**A target band gap among crystals of space group P3m1 that contain sulfur**

This part of the data set looks for a crystal among 12 crystals of space group P3m1 that contain sulfur whose band gap is 0.401 eV, to within 0.070 eV. Candidates are calculated one after the other with LDA in GPAW 26.7.0. The table below gives the mean atomic mass of each candidate, which was already known before the search began.

```json
[
  {"candidate": "In4TeSe2S", "mean atomic mass (u)": 97.1},
  {"candidate": "Al2Ga2Se3S", "mean atomic mass (u)": 57.8},
  {"candidate": "CdHgTeS", "mean atomic mass (u)": 118.2},
  {"candidate": "Zn2SeS", "mean atomic mass (u)": 60.4},
  {"candidate": "Mg8SeS7", "mean atomic mass (u)": 31.1},
  {"candidate": "Zn5HgS6", "mean atomic mass (u)": 60.0},
  {"candidate": "CdHg5Te3S3", "mean atomic mass (u)": 132.9},
  {"candidate": "TaWSe2S2", "mean atomic mass (u)": 97.8},
  {"candidate": "MgZnSeS", "mean atomic mass (u)": 50.2},
  {"candidate": "Ga4SeS3", "mean atomic mass (u)": 56.8},
  {"candidate": "Hf2TeSeS2", "mean atomic mass (u)": 104.6},
  {"candidate": "Mo2TeSe2S", "mean atomic mass (u)": 84.9}
]
```

Among crystals of space group P3m1 that contain sulfur, earlier results indicate that a higher mean atomic mass mostly goes with a smaller band gap, so the search was steered by the mean atomic mass of each candidate. A first calculation, for TaWSe2S2, returns 0.000 eV. Being below the target, this calls for a lower mean atomic mass. The next candidate is therefore Mo2TeSe2S, whose mean atomic mass of 84.9 u leads to 0.436 eV. This crystal is therefore the one the search was looking for, found after two runs.